Here I try to find, out of 13 crystals of three elements, one whose formation energy is -1.93 eV/atom within 0.10 eV/atom. Each candidate is calculated separately with PBEsol in VASP. I already have the mean atomic mass for every candidate, as listed here.

| candidate | structure | mean atomic mass (u) |
|---|---|---|
| BaZn2F6 | P-3m1 | 42 |
| ScInS2 | R3m | 56 |
| BaBe2P2 | I4/mmm | 43 |
| CrFeB8 | C2/m | 19 |
| MgAuP | P4/nmm | 84 |
| ScTi3N4 | Pm-3m | 31 |
| Zr5TiN6 | C2/m | 49 |
| Ru2ReSi | Heusler | 104 |
| ZrTiO4 | P4/mmm | 34 |
| Ge4SnC | C2 | 70 |
| FeCoNi6 | Pmm2 | 58 |
| InCuPd2 | P3m1 | 98 |
| Ga4Te3Se3 | C2 | 90 |

I chose candidates with this in mind: among crystals of three elements, earlier results show that the formation energy is mostly higher where the mean atomic mass is higher.

Ru2ReSi comes first, and its formation energy is 0.13 eV/atom.

Since the value is above the target, I choose ScInS2, whose mean atomic mass is lower at 56 u. Its result is -1.33 eV/atom.

A linear estimate from the last two results points to a mean atomic mass near 36 u. The closest remaining candidate is ZrTiO4, at 34 u, which gives -3.17 eV/atom.

Drawing a straight line through the last two results, I expect the target at a mean atomic mass of about 49 u. Zr5TiN6, with 49 u, is nearest and gives -1.93 eV/atom.

With this result, the search is complete. This is the crystal I was after.